Screening crystals of space group P4/nmm that contain silver by elastic constant C13

Which of 14 crystals of space group P4/nmm that contain silver has an elastic constant C13 of 82.9 GPa, within 3.0 GPa? We calculate the elastic constant C13 for one candidate at a time with PET-OMat-S in UPET.

From earlier calculations, the candidates have these volumes per atom:

```
candidate   volume per atom (Å³)
LaAgSb2                     26.8
SrAg2As2                    22.7
NiAg2Sn                     17.1
CoAg2Sn                     17.0
InAgSe2                     23.3
Ag2AuPdSn2                  20.1
CoAg                        14.4
MnAgAs                      17.5
ZrAgGe2                     18.4
CoCu4Ag2Rh                  13.6
NaAgSe                      22.4
SrCoAgAs2                   19.4
ZrAg                        20.3
ZrTiAg                      19.4
```

Earlier results for crystals of space group P4/nmm that contain silver link the two properties: a larger volume per atom usually means a lower elastic constant C13. We use this to choose.

1. Starting with MnAgAs, we obtain 69.3 GPa.
2. The value is too low. Next comes CoAg2Sn, whose volume per atom is smaller, at 17.0 Å³. It gives 82.7 GPa.

The target was 82.9 GPa, and this crystal meets it. We stop after two runs.